Finding the biaxial strain in the (10-10) plane that gives SiGe13 (R3m) a wanted strain normal to the plane

For SiGe13 (R3m), we look for the biaxial strain in the (10-10) plane that brings the strain normal to the plane to -2.580 %, within 0.300 %. Each setting is calculated with SevenNet-l3i5, using SevenNet 0.13.0. Only the following settings can be run: -3, -1.5, +1.5 and +3 %.

Starting at -1.5 %, the value comes out as 1.317 %. The value so far is too high. Since a crystal that is stretched in a plane usually gets thinner across it, the next setting should lie on the side that corrects this, so the next run uses +3 %. It gives -2.393 %. With this, the target -2.580 % is met within the tolerance. The search is complete.